# A numerical search through crystals that contain sulfur for a wanted minimum direct gap

I want to find, among 11 crystals that contain sulfur, one with a minimum direct gap of 2.05 eV, within 0.07 eV. I compute the candidates one after another with HSE06 in VASP. I took the crystal structures from a previous relaxation with r2SCAN.

The mean atomic mass is already known for each candidate:

| candidate | structure | mean atomic mass (u) |
|---|---|---|
| Ga2SeS2 | Imm2 | 56.51 |
| CdS | P6_3mc | 72.23 |
| Ga2In6Te7S | Amm2 | 109.60 |
| Al2Cu2TeS3 | C2 | 50.60 |
| CdS | rock salt | 72.23 |
| AlAg2BS4 | I-4 | 47.72 |
| ScGaCu2S4 | I-42m | 46.25 |
| Ag4SiGeS6 | P1 | 60.38 |
| CdHgSeS | Pmm2 | 106.01 |
| ZrS2 | Pca2_1 | 51.78 |
| Zn3CdSe2S2 | R3m | 66.33 |

Earlier results for crystals that contain sulfur show that those with a higher mean atomic mass mostly have a smaller minimum direct gap. I use this to guide the choice of the next candidate.

My first calculation is for Al2Cu2TeS3. It gives 2.40 eV.

The last value is too high. I continue with Ga2SeS2, whose mean atomic mass of 56.51 u is higher, and get 1.85 eV.

Linear estimate from the last two results: the target at a mean atomic mass near 54.36 u. The closest remaining candidate is ZrS2, with 51.78 u, and it yields 2.03 eV.

This crystal is the one I was looking for, so the search ends here.